At which pressure does the lattice parameter c of Zn3GaNi3Sb (Amm2) reach 9.042 Å, give or take 0.020 Å? Calculations with LDA in CP2K can answer that. Only 0, 4, 8 and 12 GPa are available as settings for the runs.

A first calculation at 0 GPa yields 9.363 Å.

With the current value too high, we can use a simple physical fact. Pressure usually shortens the lattice parameters. Following this, the search moves to 8 GPa and obtains 9.120 Å.

On a straight line through the last two points, the target sits at about 10.6 GPa. The closest setting available is 12 GPa, with a result of 9.040 Å.

With 9.040 Å at 12 GPa, the target is met after three runs.